For CsCl (CsCl type), the biaxial strain in the (111) plane is sought at which the in-plane stress equals -0.23 GPa to within 0.05 GPa. The calculations use r2SCAN in VASP. The available settings are limited to -1.5, -0.75, +0.75 and +1.5 %, and no runs can be made at other values.

A first run is made at +0.75 %. It gives 0.25 GPa. As more stretching needs more tensile stress, and the present result is too high, the setting -1.5 % lies on the appropriate side. Its run gives -0.54 GPa.

The last two runs, joined by a straight line, point to about -0.62 %. At -0.75 %, the nearest setting available, the result is -0.26 GPa. Since this is within the tolerance, the search is closed, having taken three runs in total.